**A worked example: pressure and the volume per atom of Ga3In4Sb4As3 (Cm)**

Our question: at what pressure does the volume per atom of Ga3In4Sb4As3 (Cm) reach 27.064 Å³, within 0.100 Å³? We answer it with PBEsol calculations in VASP. Runs are possible at 0, 1.5, 3 and 4.5 GPa, and at no other setting.

The first run is at 1.5 GPa. It gives 28.391 Å³. So far the value is too high. Since pressure lowers the volume per atom, the search moves to 3 GPa. That run gives 27.701 Å³. A linear estimate gives about 4.4 GPa. We pick 4.5 GPa, the closest available setting. The run gives 27.067 Å³. This is close enough to the target of 27.064 Å³. We stop here.